Finding the biaxial strain in the (001) plane that gives ZnGeN2 (Pna2_1) a set minimum direct gap

At which biaxial strain in the (001) plane would the minimum direct gap of ZnGeN2 (Pna2_1) come to 1.824 eV, within 0.008 eV? We answered this with PBE runs in SIESTA 5.4.2. The available runs covered -2.4, -1.2, 0, +1.2 and +2.4 % and no other settings.

Starting at 0 %, we obtained 1.784 eV. As the value was too low and the direction unclear, we made a second run at −1.2 %. The result was 1.827 eV. The value was within the tolerance, which ended the search. Between the runs, interpolation gave about −1.12 % for exactly 1.824 eV.